Which of 12 crystals of space group Cm has a mean nearest-neighbour distance of 1.993 Å, within 0.030 Å? Calculations with PBE in VASP, one candidate at a time, can find out.

Each candidate comes with a known mean atomic mass, shown in the following table.

| candidate | mean atomic mass (u) |
|---|---|
| HfSi2Ge2C | 65.3 |
| Co5Cu | 59.7 |
| Al3Co2Ag | 51.1 |
| AlInTl4Sb6 | 140.8 |
| CdZnS2 | 60.5 |
| AlGaIn2N4 | 47.8 |
| ScAl2GaSiO8 | 25.0 |
| In5Sb2As2P | 99.8 |
| In4Te2SeS | 103.2 |
| HfNb2MoN4 | 64.5 |
| CsRbSnI4Br2 | 111.6 |
| Ga8AsP7 | 53.1 |

Previous results offer a hint for crystals of space group Cm: where the mean atomic mass is higher, the mean nearest-neighbour distance is mostly larger too.

Starting with HfSi2Ge2C, the calculation gives 2.115 Å.

Too high, then. Next is Ga8AsP7, whose mean atomic mass of 53.1 u is lower, and it yields 2.387 Å.

With Ga8AsP7, the value drifts away from the target despite the rule of thumb. So mean atomic mass is only part of the picture, and the search carries on. Since the value is above the target, ScAl2GaSiO8 follows, its mean atomic mass of 25.0 u being lower. It returns 1.835 Å.

Since the value is below the target, AlGaIn2N4 follows, its mean atomic mass of 47.8 u being higher. It returns 1.989 Å.

This is the crystal the search was looking for, found after four runs.